Among 17 crystals of space group P4/mmm that contain molybdenum, we look for a transverse speed of sound of 3.781 km/s, allowing a tolerance of 0.100 km/s. The transverse speed of sound is computed with PBEsol in VASP 6.6.1, one candidate at a time.

Earlier calculations provide the mean nearest-neighbour distance for every candidate. These values are collected below.

| candidate | mean nearest-neighbour distance (Å) |
|---|---|
| TaAl5CuMo | 2.673 |
| TiRu6Mo | 2.681 |
| AlRh2Mo | 2.600 |
| Ta2WMo3 | 2.744 |
| AlMo3 | 2.707 |
| Rh2WMo | 2.721 |
| PtWMo2 | 2.768 |
| WMoSi4 | 2.592 |
| TaMo2 | 2.738 |
| TiMoC2 | 2.143 |
| Ti3Ni2Mo | 2.603 |
| InMo3 | 2.734 |
| NbWMo2 | 2.743 |
| FePt2Mo | 2.685 |
| Co2RuMo | 2.563 |
| TiTa2Mo3 | 2.746 |
| NbMoSi4 | 2.627 |

The choice of the next candidate follows a tendency seen in earlier results for crystals of space group P4/mmm that contain molybdenum, where a larger mean nearest-neighbour distance mostly goes with a lower transverse speed of sound. We start with TiRu6Mo, which gives 3.586 km/s. The result lies below the target. Moving to a smaller mean nearest-neighbour distance, we calculate TaAl5CuMo (mean nearest-neighbour distance 2.673 Å) and find 3.779 km/s. No further crystals need to be examined, since this one meets the target within the tolerance.